**Cd2SeSO8 (Pm): adjusting biaxial strain in the (001) plane to reach a chosen band gap**

This search fixes the biaxial strain in the (001) plane for which Cd2SeSO8 (Pm) reaches a band gap of 3.94 eV, give or take 0.01 eV. Calculations: HSE06@PBE, GPAW 26.7.0. Before these calculations, another method, PBE, relaxes the crystal structures. The only settings we can calculate are -1, 0, +1 and +2 %.

The run at 0 % gives 4.03 eV.

Too high so far, and the direction is unclear from a single run. We add a run at -1 %: 4.09 eV.

After a step the wrong way, we try the other side at +1 %, which gives 3.96 eV.

The value moves toward the target but does not reach it, so we go further to +2 %: 3.89 eV.

Between the neighbouring settings +1 % and +2 %, the result passes 3.94 eV, but neither run lands within the tolerance. The closest setting is +1 % with 3.96 eV. A linear estimate places the target at roughly +1.3 %.